Crystals that contain oxygen selected by their volume per atom

We ask which of 13 crystals that contain oxygen has a volume per atom of 27.1 Å³, within 0.3 Å³. The volume per atom is calculated with PBE+D3(BJ) in SIESTA, one candidate at a time. The following table gives the mean atomic mass, already available for all candidates.

| candidate | structure | mean atomic mass (u) |
|---|---|---|
| MgZnCdO3 | Cmc2_1 | 42 |
| ZnCdSiGeO6 | R3 | 37 |
| MgCdO2 | P4/mmm | 42 |
| Mg3GeO4 | Cmmm | 26 |
| Cs4Ag3AuO4 | Fmm2 | 93 |
| NaAgO | I4/mmm | 49 |
| CaSnBi2O6 | R-3 | 67 |
| SrSnO3 | cubic perovskite | 51 |
| SiP2O7 | P2_1/c | 20 |
| MgZnO2 | P3m1 | 30 |
| Mg3As2O8 | P2_1/c | 27 |
| MgZnCd2O4 | Amm2 | 47 |
| Mg2SnH2O5 | Imm2 | 25 |

Among crystals that contain oxygen, a higher mean atomic mass has mostly gone together with a larger volume per atom in earlier results, and the search makes use of this.

A first calculation on Mg3GeO4 yields 10.6 Å³.

As the value is too low, the next candidate should have a higher mean atomic mass. For Cs4Ag3AuO4, with 93 u, the calculation gives 27.0 Å³.

That crystal meets the target within the tolerance, so the search concludes here, having taken two runs.